## Determination of the pressure at which Cd3Ni4Ge3 (P2/m) attains a target density

It was to be determined at which pressure the density of Cd3Ni4Ge3 (P2/m) comes to 9.496 g/cm³ within 0.050 g/cm³. Calculations were performed with GPAW at the PBEsol level. The accessible settings are restricted to 0, 5, 10, 15 and 20 GPa, and no runs are possible at any other value.

The starting point was 0 GPa, for which 8.606 g/cm³ was found.

A value that is too low has been obtained up to this point. Since pressure raises the density, the setting 5 GPa is selected next, and the result is 8.929 g/cm³.

Drawing a straight line through the last two points yields about 13.8 GPa for the target. The next run was therefore performed at 15 GPa, giving 9.465 g/cm³.

The tolerance is met, and the search is concluded with three runs in total.